This section searches for the biaxial strain in the (0001) plane that gives CsRbCl2 (P-3m1) a mean nearest-neighbour distance of 3.3522 Å, with a tolerance of 0.0030 Å. All runs use PBEsol, as implemented in VASP. Calculations are available only at 0, +1, +2 and +3 %.

We start at 0 %, which gives 3.3310 Å. So far the value is too low. The next setting, +1 %, is chosen on the side indicated by the fact that stretching a crystal usually moves its atoms apart, and it gives 3.3443 Å. Drawing a straight line through the last two results gives about +1.6 % for the target. We use +2 %, the nearest available setting, and obtain 3.3583 Å. None of the available settings gives a result within the tolerance. The target 3.3522 Å lies between the results of the neighbours +1 % and +2 %. The closer one is +2 %, at 3.3583 Å. A linear estimate places the target at about +1.6 %.